Among 12 crystals that contain tin, the aim was to find one whose maximum zone-centre phonon frequency without LO shift is 238.2 cm⁻¹, give or take 30.0 cm⁻¹. Each candidate was calculated in turn with SevenNet-l3i5, using SevenNet. The table below lists each candidate together with its mean atomic mass, known beforehand.

| candidate | structure | mean atomic mass (u) |
|---|---|---|
| TaGeSnC | P3m1 | 96.08 |
| Ag2PdSn | Pm | 110.22 |
| TiSiSn2O8 | I-4m2 | 36.78 |
| Ni5AuSn6 | R-3 | 100.22 |
| Si5Sn | P3m1 | 43.19 |
| TiSnPb2O6 | Fm-3m | 67.70 |
| SrZr2SnO6 | Pmm2 | 48.48 |
| BaLaSn2O6 | R32 | 60.97 |
| Si3SnO8 | C2 | 27.58 |
| RbLaSn2O6 | I-42m | 55.78 |
| Sn5Te2S3 | R-3m | 94.49 |
| NiCuSn8 | C222 | 107.19 |

I chose candidates with one trend in mind: in earlier results for crystals that contain tin, those with a higher mean atomic mass tend to have a lower maximum zone-centre phonon frequency without LO shift. I started with NiCuSn8, which came out at 134.4 cm⁻¹. Too low, so I moved to a crystal with a lower mean atomic mass, namely TaGeSnC (96.08 u), which gave 581.5 cm⁻¹. Fitting a straight line to the last two results gives a mean atomic mass of 104.61 u or so for the target. Among the rest, Ni5AuSn6 is closest at 100.22 u, and its value came to 238.3 cm⁻¹. This crystal fits the target, so no further candidates needed checking.